Adjusting share of O replaced by N to reach a set gap between filled and empty levels for AlGaO3 (Cm)

The share of O replaced by N is sought at which AlGaO3 (Cm) has a gap between filled and empty levels of 2.9 eV (tolerance 0.1 eV). Runs are done with HSE06@PBE in GPAW. Structures used here come from an earlier relaxation with PBE. The available settings are limited to 0, 5.56, 8.33 and 16.67 %, and no runs are possible in between.

The first run, at 16.67 %, gives 1.8 eV. With 5.56 %, the next run gives 3.2 eV. This follows from the first run, which used the outermost setting and returned a value that was too low, so only one side of the range was left to search. The last two runs, joined by a straight line, point to roughly 7.9 %. Run at 8.33 %: 2.9 eV. This agrees with the target within tolerance, which ends the search.